This section searches 14 point defects in crystals that contain arsenic for a change in volume per atom of 0.78 %, with a tolerance of 0.10 %. Each candidate is calculated in turn with PBE using VASP.

Earlier calculations give the distance to the site's neighbours of each candidate, listed in the following table.

```
candidate    crystal structure                      defect  mean distance to neighbours (Å)
Ga3In3SbAs5                 Pm  Zn-doped, cell of 24 atoms                           2.5136
Cu8SbAs3                  Amm2  Sn-doped, cell of 24 atoms                           2.7498
Ga3AsPN                   P3m1  Se-doped, cell of 24 atoms                           2.5224
MgCuAs                  P4/nmm  Ni-doped, cell of 24 atoms                           2.7178
GaInSbAs                  P3m1  Al-doped, cell of 32 atoms                           2.6195
AlGaAsN                    R3m  Pb-doped, cell of 28 atoms                           2.6479
AlAs               zinc blende  Cd-doped, cell of 54 atoms                           2.6227
AlGaSbAs                    Cm  Hg-doped, cell of 32 atoms                           2.7254
Ti2InFe4As                R-3m  Pb-doped, cell of 32 atoms                           2.7984
Tl2SnAs2S6                 P-3  Cd-doped, cell of 33 atoms                           2.5696
Li2NbAsO6                   R3   P-doped, cell of 40 atoms                           1.7471
Ta2Nb2AsP3                  C2                    8.33% Si                           2.6067
AlIn2AsP2                 P3m1   C-doped, cell of 24 atoms                           2.1791
Al3AsN2                   Imm2  Ge-doped, cell of 30 atoms                           2.4744
```

For point defects in crystals that contain arsenic, earlier results indicate that the distance to the site's neighbours and the change in volume per atom mostly rise together: a larger distance to the site's neighbours tends to accompany a larger change in volume per atom. The choice of candidates follows this.

The search starts with Sn-doped Cu8SbAs3, whose change in volume per atom comes out as 1.69 %. To bring the value down, the next candidate is Ta2Nb2AsP3 with 8.33% Si, with a smaller distance to the site's neighbours of 2.6067 Å. Its result is 0.37 %. A straight line through the last two results places the target at a distance to the site's neighbours of about 2.6511 Å. Of the remaining candidates, Pb-doped AlGaAsN comes closest with 2.6479 Å, and it gives 1.25 %. Because the result is too high, Al-doped GaInSbAs is calculated next. Its distance to the site's neighbours of 2.6195 Å is smaller, and it yields -1.31 %. Because the result is too low, Cd-doped AlAs is calculated next. Its distance to the site's neighbours of 2.6227 Å is larger, and it yields 0.77 %. This crystal matches the target 0.78 %, so the search stops here after five runs.